Among 9 films that contain zinc, which one has an ionisation energy of 4.222 eV, within 0.060 eV? Calculations with WC in SIESTA 5.4.2 check one candidate at a time. The crystal structures were relaxed beforehand with a different method, PBE. Earlier calculations provide the band gap. The table shows it for each candidate.

| candidate | crystal structure | film | band gap (eV) |
|---|---|---|---|
| Mg2ZnCdO4(010) | Cm | 6.7 Å | 1.8 |
| Zn5Te3Se2(11-20) | R3m | 8.5 Å | 1.9 |
| Mg2ZnO3(001) | Immm | 9.1 Å | 1.5 |
| Ba2ZnMoO6(110) | Fm-3m | 5.8 Å | 2.1 |
| ZnBi(010) | Pbca | 4.1 Å | 0.9 |
| ZnCdTe2(11-20) | P3m1 | 6.8 Å | 2.1 |
| Mg3ZnO4(11-20) | P3m1 | 4.9 Å | 2.4 |
| MgZnCdTe3(11-20) | P3m1 | 4.5 Å | 2.6 |
| ZnSnO3(0001) | R-3 | 4.8 Å | 2.5 |

Earlier results for films that contain zinc show that a larger band gap mostly goes with a higher ionisation energy. We use this to choose.

First candidate: Mg2ZnCdO4(010). Result: 5.564 eV. The result is above the target. We pick a crystal with a smaller band gap. This is ZnBi(010), at 0.9 eV. It gives 4.217 eV. ZnBi(010) meets the target with 4.217 eV.